How biaxial strain in the (010) plane controls the volume per atom of Al4Ga3As5P2 (Cm)

For Al4Ga3As5P2 (Cm), the volume per atom depends on biaxial strain in the (010) plane. Which value gives 21.879 Å³, within 0.050 Å³? PET-OMat-S calculations in UPET decide. Only a limited set of settings is available. It consists of -3, -2, -1 and 0 %.

Run one is at -1 %. It yields 22.474 Å³. Here the result is too high. It is known that stretching a crystal usually gives it more volume. Following this, we try -3 %. It yields 21.864 Å³. The result matches 21.879 Å³ within the tolerance. We stop here. Interpolating between the runs, the value would be exactly 21.879 Å³ near -2.95 %.